For WO2 (P4_2/mnm), the biaxial strain in the (001) plane is sought that yields a mean nearest-neighbour distance of 1.957 Å, with a tolerance of 0.003 Å. Answers are obtained from PBE calculations carried out with CP2K 2026.2. The set of settings at which runs were possible comprises -1.2, 0, +1.2 and +2.4 % and no others.

An initial calculation at 0 % yields 1.974 Å. The value obtained so far is too high. Since stretching a crystal usually moves its atoms apart, the next run used -1.2 %, which gave 1.955 Å. The result agrees with the target of 1.957 Å within the tolerance, which concludes the search. The interpolated setting for exactly 1.957 Å is approximately -1.07 %.